Calculations with GPAW at the PBEsol level are used to find the thickness of a film with (100) faces at which AlGa4As5 (I-4) has a band gap of 0.927 eV ± 0.050 eV. No runs are provided outside the set 4.5, 9, 13.5 and 18 Å.

Starting value: 0.000 eV at 4.5 Å.
9 Å is run second. The first run used an extreme setting and gave too low a value, which leaves only settings on one side. The value for 9 Å is 0.795 eV.
Right direction, insufficient step. Next run at 13.5 Å: 0.808 eV.
The last step moved in the right direction but not far enough. The next run, at 18 Å, gives 0.929 eV.
This value meets the target within the tolerance, and the search is finished after four runs.